## Searching among crystals of two elements for a chosen density

Which of 12 crystals of two elements has a density of 5.3 g/cm³, within 0.3 g/cm³? We answer this by calculating candidates one by one with PBE in VASP 6.6.1. The following table gives the known mean atomic mass for every candidate.

| candidate | mean atomic mass (u) |
|---|---|
| EuBi (CsCl type) | 180.5 |
| Ba3Si (Cu3Au type) | 110.0 |
| Li2W (P-6m2) | 65.9 |
| Ta2Se5 (P6/mmm) | 108.1 |
| In2As3 (Pm-3m) | 90.9 |
| RuB4 (P6/mmm) | 28.9 |
| PtMo2 (P6/mmm) | 129.0 |
| GaIn (Cmmm) | 92.3 |
| Na2Sc (I4/mcm) | 30.3 |
| HfB5 (P6/mmm) | 38.8 |
| KCl (NiAs type) | 37.3 |
| MnC6 (P6/mmm) | 18.1 |

In earlier results for crystals of two elements, the mean atomic mass and the density mostly rise together, those with a higher mean atomic mass having a higher density. We follow this trend in choosing.

A first calculation for Li2W yields a density of 6.7 g/cm³.

The value lies above the target, so the next candidate should have a lower mean atomic mass. We choose HfB5 (38.8 u) and obtain 8.1 g/cm³.

Here the rule of thumb fails: HfB5 lies further from the target, which shows that the mean atomic mass is not the only factor. Since the result is too high, we move to MnC6, whose mean atomic mass of 18.1 u is lower. Its result is 3.5 g/cm³.

A straight line through the last two results puts the target at a mean atomic mass of about 26.2 u. Of the remaining candidates, RuB4 comes nearest with 28.9 u, and it gives 5.4 g/cm³.

This is the crystal that was sought, so the search ends here.